The task is to determine the biaxial strain in the (0001) plane that brings the mean nearest-neighbour distance of Ni4Si3Ge (R3) to 2.3697 Å, allowing a deviation of 0.0020 Å. Each run is a PBE calculation in Quantum ESPRESSO. Consider only -3, -2, -1 and 0 %, since runs at any other setting are not possible here.

A first calculation at 0 % gives 2.3843 Å. The current result is too high. It is known that stretching a crystal usually moves its atoms apart. The search therefore moves to −1 %, which gives 2.3763 Å. A linear estimate based on the last two runs gives about −1.8 %. At −2 %, the nearest available setting, the result is 2.3644 Å. No available setting meets the tolerance. The target 2.3697 Å falls between the results for −2 % and −1 %, which are adjacent settings. The closest result is 2.3644 Å, at −2 %. A straight line between the two results gives about −1.6 % for the target.